Using r2SCAN in GPAW 26.7.0, we searched for the biaxial strain in the (0001) plane at which the minimum direct gap of Al2AsP (R3m) equalled 2.129 eV within 0.040 eV. The available settings were 0, +1.5, +3 and +4.5 %, and no calculations were made between or beyond them.

A first run was made at 0 %. It gave 2.636 eV. With the first run at the end of the available range and its result too high, every remaining candidate lay on one side. We took +1.5 % next and obtained 2.495 eV. A straight line through the last two runs reached the target at about +5.4 %. The nearest available setting was +4.5 %, which gave 1.812 eV. Treating the last two results as lying on a straight line gave an estimate of about +3.1 %, so the next run was made at +3 %, yielding 2.135 eV. The result was close enough to 2.129 eV, within the tolerance, and the search stopped here.